It is to be determined at which thickness of a film with (101) faces an ionisation energy of 5.674 eV ± 0.010 eV is obtained for SrAlGaSe4 (P4/nbm). PBEsol calculations are run in the unnamed plane-wave code for this. Runs can be performed at the following settings only: 4.8, 7.2, 9.6 and 12 Å.

The search is started at 12 Å, where 5.760 eV results.

Too high a value was returned by the first run, made at an extreme setting. This left settings on a single side, of which 7.2 Å was taken next. It gave 5.667 eV.

The target of 5.674 eV is reached within the tolerance. No further settings were tried.